## Tuning the band gap of BiSbTe2Se (single layer) by biaxial strain in its plane

Which biaxial strain in its plane gives BiSbTe2Se (single layer) a band gap of 0.85 eV, within 0.02 eV? This is determined with rSCAN in GPAW 26.7.0. Structures were relaxed beforehand with PBE. The available settings are limited to 0, +1, +2 and +4 %.

At 0 % the result is 0.94 eV. The result of the first run, made at an end of the range, is too high. Only settings on one side are left, and +1 % comes next, giving 0.85 eV. This is within the tolerance. The search is complete after two runs.